The task is to find the pressure at which TaSiSnC (Pmm2) has a volume per atom of 16.75 Å³, within 0.06 Å³. The runs use PET-OMat-S in UPET. Results can be obtained for 0, 2.5, 5, 7.5 and 10 GPa, and for no other settings.

At 0 GPa, the first run gives 17.09 Å³.

Known from physics: pressure lowers the volume per atom. With the current value too high, the search moves to 5 GPa and obtains 16.45 Å³.

The straight line through the last two points meets the target near 2.7 GPa. Next, then, is 2.5 GPa, with 16.76 Å³.

The search therefore ends here, after three runs, with a result close enough to 16.75 Å³.